The aim is to identify, among 11 crystals of space group Pmmn that contain carbon, one whose formation energy equals -0.89 eV/atom within 0.06 eV/atom. Each candidate is calculated separately in VASP using r2SCAN.

For each candidate, the mean nearest-neighbour distance is available from earlier work and appears in the table below.

```
candidate,mean nearest-neighbour distance (Å)
Zr2SiC,2.38
Hf2SiC,2.34
RuC2,1.69
ZrNbC2,2.26
ZrTiC2,2.22
Ti2SiC,2.19
Nb2SiC,2.25
Zr2CN,2.31
OsC2,1.61
TaNbC2,2.22
ZrHfC2,2.32
```

The search is guided by earlier results for crystals of space group Pmmn that contain carbon: in these, a larger mean nearest-neighbour distance is mostly accompanied by a lower formation energy.

1. OsC2 is taken as the starting candidate, and its formation energy is found to be 0.96 eV/atom.
2. Too high, so Zr2CN is tried next, with a larger mean nearest-neighbour distance of 2.31 Å. Its result is -1.39 eV/atom.
3. A linear estimate from the two most recent results places the target near a mean nearest-neighbour distance of 2.16 Å. The closest remaining candidate is Ti2SiC (2.19 Å), which yields -0.65 eV/atom.
4. That is too high, so the next candidate has a larger mean nearest-neighbour distance: ZrNbC2, at 2.26 Å. It gives -0.90 eV/atom.

After four runs, ZrNbC2 is found to meet the -0.89 eV/atom target, with a calculated value of -0.90 eV/atom.